## Screening crystals that contain platinum for a target formation energy

A search was undertaken among 11 crystals that contain platinum for a formation energy of -0.5507 eV/atom, within 0.0200 eV/atom. Candidates are treated individually, with MACE-MPA-0 in MACE 0.3.16.

Earlier calculations provide the mean nearest-neighbour distance for every candidate, as set out in the following table.

```
candidate          mean nearest-neighbour distance (Å)
Fe2CoPt (P2/m)                                  2.6086
Ni3PtSiGe3 (Pm)                                 2.3736
NiPtRh6 (P-6m2)                                 2.6840
Ni12PdPt2 (C2/m)                                2.4927
Ga4Ni3Pt (R3)                                   2.4480
NiPtRu2 (P2/m)                                  2.6760
Au3Pt3WMo (I4mm)                                2.8074
PtS (P4_2/mmc)                                  2.3393
Ni8Pd3Pt (C2/m)                                 2.5722
Pd2Pt (CdI2 type)                               2.7900
PtRu3Si3Ge (Pm)                                 2.4456
```

The choice among the candidates draws on earlier results for crystals that contain platinum, in which those with a larger mean nearest-neighbour distance mostly also have a higher formation energy. The search started from Ga4Ni3Pt, for which the calculated formation energy is -0.4739 eV/atom. The result lies above the target. Accordingly, PtRu3Si3Ge was selected, whose mean nearest-neighbour distance of 2.4456 Å is smaller. Its calculation yielded -0.5588 eV/atom. As this agrees with the target of -0.5507 eV/atom, the crystal in question is the one sought, found after two runs.